## Biaxial strain in its plane as a route to a target band gap in NiICl (single layer)

For NiICl (single layer), the aim is a band gap of 0.749 eV, within 0.010 eV, and the biaxial strain in its plane needed for it is sought through calculations with LDA+U in VASP. The structures used here had been relaxed beforehand with PBEsol. Runs could be performed at -1, -0.5, 0, +0.5 and +1 % and at no other settings.

To begin with, a run at +1 % gives 0.807 eV. With the first run placed at the extreme end of the range and its result too high, the search could only move in one direction. +0.5 % was therefore tried next, giving 0.756 eV. The result falls within the tolerance, which concluded the search.